We search 12 crystals of space group R-3m for one with a mean nearest-neighbour distance of 3.013 Å. A deviation of up to 0.040 Å is accepted. Each candidate is calculated in turn with vdW-DF-C09 in SIESTA. For every candidate, the mean atomic mass is known beforehand. The following table gives it.

| candidate | mean atomic mass (u) |
|---|---|
| In | 114.82 |
| In2Te3 | 122.49 |
| C | 12.01 |
| GaHO2 | 25.68 |
| Ti5C2N3 | 30.54 |
| Bi | 208.98 |
| Sb2Te2Se | 115.54 |
| MgZnSe2 | 61.91 |
| Zr4WC5 | 60.88 |
| Y2Sc3N5 | 38.27 |
| ZnCl2 | 45.43 |
| KScO2 | 29.01 |

For crystals of space group R-3m, earlier results link mean atomic mass and mean nearest-neighbour distance. When the mean atomic mass is higher, the mean nearest-neighbour distance is mostly larger as well. This guides the search.

1. First, KScO2 is calculated. Its mean nearest-neighbour distance is 2.279 Å.
2. Since the result is too low, the next candidate has a higher mean atomic mass. It is Sb2Te2Se, whose mean atomic mass is 115.54 u. The calculation gives 3.019 Å.

The value meets the target of 3.013 Å. The search ends with this crystal.